**Dependence of the density of TiSnPb2O6 (R3m) on biaxial strain in the (0001) plane**

The question is which biaxial strain in the (0001) plane gives TiSnPb2O6 (R3m) a density of 8.54 g/cm³, allowing 0.02 g/cm³. It is settled by PBE calculations in VASP. The data cover the settings -2, -1, 0, +1 and +2 % and no others.

The search begins at 0 %, with a result of 8.32 g/cm³. So far the result is too low, and stretching a crystal usually lowers its density. The search therefore moves to -1 %, which gives 8.43 g/cm³. On a straight line through the previous two results the target falls at about -2.0 %. Running at -2 %, the nearest setting, gives 8.55 g/cm³. Here the result is close enough to 8.54 g/cm³ to fall within the tolerance, which ends the search.